Adjustment of share of Au replaced by Pt to set the lattice parameter a of NbAu2 (P6/mmm)

Problem: find the share of Au replaced by Pt at which the lattice parameter a of NbAu2 (P6/mmm) reaches 4.6119 Å within 0.0007 Å. The lattice parameter a is calculated with PBEsol in the unnamed plane-wave code. The set of permitted settings is restricted to 0, 3.12, 5.56 and 8.33 %.

Run 1: at 0 %, result 4.6204 Å.

With 3.12 %, the next run gives 4.6167 Å. This setting was chosen because the first run, made at the outermost available setting, gave a value above the target, which leaves settings on one side only.

A straight line through the last two runs reaches the target at about 7.2 %. The nearest available setting is 8.33 %, which gives 4.6054 Å.

From the last two runs a linear estimate gives about 5.3 %, so the next run is at 5.56 %, the nearest setting to it. It returns 4.6121 Å.

With this result the target of 4.6119 Å is reached within the tolerance, and the search stops.